Which of the films that contain sulfur has the ionisation energy I want?

The question now is which of 14 films that contain sulfur has an ionisation energy of 6.302 eV, to within 0.060 eV. I calculate the ionisation energy with r2SCAN in the unnamed code, one candidate at a time.

The table below lists the band gap of every candidate, taken from earlier calculations.

```
candidate	crystal structure	film	band gap (eV)
Ag2GeTeS2(100)	Imm2	4.1 Å	1.7
Cd5SeS4(11-20)	R3m	6.3 Å	2.1
Mg2Hg2SeS3(11-20)	R3m	4.2 Å	2.9
Mg2CdSeS2(010)	Cmc2_1	7.1 Å	3.0
Cu2SiS3(110)	Cmc2_1	16.3 Å	1.4
Ag2SO3(001)	P2_1/c	4.7 Å	2.7
CuSiAsS(11-20)	R3m	7.5 Å	0.7
NaBiS2(11-20)	R-3m	6.1 Å	0.6
Cd4PbS5(010)	C2/m	3.9 Å	2.2
Pb7SeS6(110)	C2/m	8.3 Å	1.4
Cu2GeSe2S(100)	Cmc2_1	17.3 Å	0.5
Ag2SnSeS2(100)	Cmc2_1	12.2 Å	1.2
CdHgS2(100)	Pna2_1	7.2 Å	1.5
LaAgSO(100)	P4/nmm	4.1 Å	1.7
```

Within films that contain sulfur, earlier results point to a trend: the band gap and the ionisation energy mostly increase together. I choose the next candidate with this in mind.

To begin, I calculate LaAgSO(100) and obtain an ionisation energy of 4.920 eV.

Too low, then. I move to Mg2CdSeS2(010), whose band gap is larger at 3.0 eV, and get 6.471 eV.

From a linear estimate based on the last two results, the target should lie near a band gap of 2.9 eV. The closest remaining candidate is Mg2Hg2SeS3(11-20) (2.9 eV). It gives 6.288 eV.

The result lies within the tolerance of the target, which makes this the crystal I wanted.